Determination of the strain along a shortest lattice vector under uniaxial stress at which BiIO (single layer) attains a specified minimum direct gap

A value of the strain along a shortest lattice vector under uniaxial stress is sought for which BiIO (single layer) has a minimum direct gap of 2.390 eV, within 0.020 eV. The minimum direct gap is calculated with LAK using VASP. The crystal structures were relaxed beforehand with LDA. The available settings are restricted to 0, +1, +2 and +3 %.

A first calculation is made at 0 %, with the result 2.722 eV. The first run was made at an extreme of the available settings, and the value obtained was too high. Only the settings on one side therefore remain, and +2 % is taken next. It gives 2.496 eV. A straight line through the last two runs reaches the target at about +2.9 %. The nearest available setting, +3 %, gives 2.383 eV. The target of 2.390 eV is thus reached within the tolerance, and the search ends here.